Among 11 crystals that contain sulfur, I looked for a minimum direct gap of 2.32 eV to within 0.09 eV, calculating one candidate at a time with PBEsol0 in VASP. The atomic positions and cells had been relaxed with r2SCAN before I ran these calculations.

Each candidate's mean atomic mass was available before the search:

```
candidate,mean atomic mass (u)
Cu3AsS4 (Pmn2_1),49
TiSn3S8 (R-3m),55
Zn2Cd4Se3S3 (P3m1),76
Cd4Hg2Se3S3 (P3m1),99
Mg4Se3S (P-43m),46
Zn4Se3S (P-43m),66
LiInS2 (R-3m),46
ZrGeSn2Se4S4 (C2),70
AlAg2BS4 (I-4),48
Cd4Pb2Se3S3 (P3m1),100
ZnS (wurtzite),49
```

For crystals that contain sulfur, earlier results show a clear tendency: a higher mean atomic mass mostly comes with a smaller minimum direct gap. I let this guide the choice.

The search opens with LiInS2, whose minimum direct gap turns out to be 3.48 eV. Since the value is too high, I chose ZrGeSn2Se4S4, with a mean atomic mass of 70 u, which is higher. The result is 2.98 eV. The value is too high, so the next candidate has a higher mean atomic mass: Zn2Cd4Se3S3, at 76 u, giving 2.31 eV. Zn2Cd4Se3S3 meets the target with 2.31 eV, after three runs.